This search looks for the pressure at which the lattice parameter c of RbPbI2Br (P4/mmm) hits 5.774 Å to within 0.010 Å, using PBE as implemented in ABINIT 10.8.3. Calculations can be done at 0, 1, 2 and 3 GPa, and at no other setting.

Starting point: 0 GPa, which gives 5.955 Å. The current result is too high. It helps to recall that pressure usually shortens the lattice parameters. Following that, we moved to 2 GPa, with a result of 5.775 Å. This is close enough to the target of 5.774 Å, and the search stops after two runs.